The question is which of 11 crystals that contain hafnium has a volume per atom of 13.00 Å³, within 0.20 Å³. I calculate the volume per atom with WC in GPAW 26.7.0, one candidate at a time.

For each candidate, the mean atomic mass is already known. The table gives it.

| candidate | mean atomic mass (u) |
|---|---|
| ZrHfN2 (P4/mmm) | 74.4 |
| HfSn3O8 (P-4m2) | 55.2 |
| HfNiGe (half-Heusler) | 103.3 |
| Hf3N4 (Fd-3m) | 84.5 |
| HfSi5N8 (F-43m) | 30.8 |
| HfCu (CsCl type) | 121.0 |
| HfC (rock salt) | 95.3 |
| HfZnO3 (R-3) | 58.4 |
| HfWC2 (P-6m2) | 96.6 |
| HfC (P6_3/mmc) | 95.3 |
| HfWB (P3m1) | 124.4 |

Earlier results for crystals that contain hafnium show that those with a higher mean atomic mass mostly have a larger volume per atom, and I use that to guide the choice.

For HfSi5N8, the first candidate, the volume per atom comes out at 9.22 Å³.

Since the result lies below the target, I pick ZrHfN2, whose mean atomic mass is higher at 74.4 u. It gives 11.62 Å³.

The linear estimate from the last two results points to a mean atomic mass of about 99.5 u. HfWC2 is nearest among those left, with 96.6 u, and comes out at 13.05 Å³.

It falls within the tolerance, so this crystal is the one, found after three runs.